This search covers 14 crystals of space group P4mm that contain nickel. The target density is 8.458 g/cm³, within 0.200 g/cm³. Candidates are calculated one after the other with PET-OMat-S in UPET. For every candidate, the mean atomic mass is known in advance. It is listed below.

| candidate | mean atomic mass (u) |
|---|---|
| Mn2FeNi | 56.10 |
| CoNi2PtSi8 | 49.67 |
| Ti2Ta2NiRu5 | 102.17 |
| CoNi3Pt4 | 126.92 |
| NiPtSiGe | 88.62 |
| MnFe2Ni5Pd4 | 73.81 |
| Mn3Ni3Sn2 | 72.29 |
| AlNiCuMo | 61.29 |
| FeCo2Ni | 58.10 |
| Mn3Cd2Ni3C2 | 58.97 |
| Ni3Pt2Ru3 | 108.68 |
| Ni2Pt2Si3Ge | 83.05 |
| ZnCoNiSn | 75.43 |
| TiGaNiRu | 69.34 |

Guide for the search: in earlier results for crystals of space group P4mm that contain nickel, the density is mostly higher where the mean atomic mass is higher.

1. The search starts with Mn3Cd2Ni3C2. Result: 8.204 g/cm³.
2. The last result is too low, so the search moves to a higher mean atomic mass. AlNiCuMo (61.29 u) gives 7.865 g/cm³.
3. This step went away from the target, although the rule of thumb said otherwise. So the mean atomic mass does not explain everything. AlNiCuMo is set aside, and the search continues. With the result too low, TiGaNiRu is chosen next for its higher mean atomic mass of 69.34 u. It gives 8.418 g/cm³.

The candidate TiGaNiRu gives 8.418 g/cm³, which meets the target of 8.458 g/cm³. The search used three runs.